The share of Nb replaced by V at which the volume per atom of TaNbN2 (P31m) attains 10.39 Å³, to within 0.08 Å³, is to be determined. For this purpose, calculations are carried out with PET-OMAD-S using UPET. The settings open to calculation are restricted to 0, 33.3, 66.7 and 100 %.

The starting point is 33.3 %, for which 10.99 Å³ is found. The value obtained is too high. To establish which way to go, a further run is carried out at 66.7 %, which yields 10.62 Å³.

A straight line drawn through the last two points meets the target at about 87 %. The next run is carried out at the nearest available setting, 100 %, with the result 10.21 Å³. Although the results for the neighbouring settings 66.7 % and 100 % lie on either side of the target of 10.39 Å³, both fall outside the tolerance. The best available result is therefore that for 100 %, namely 10.21 Å³. If the result is assumed to vary linearly between 66.7 % and 100 %, the target corresponds to about 85 %.

All runs described in the preceding paragraphs are collected in the following table, in the order in which they were performed.

```
share replaced (%),volume per atom (Å³)
33.3,10.99
66.7,10.62
100,10.21
```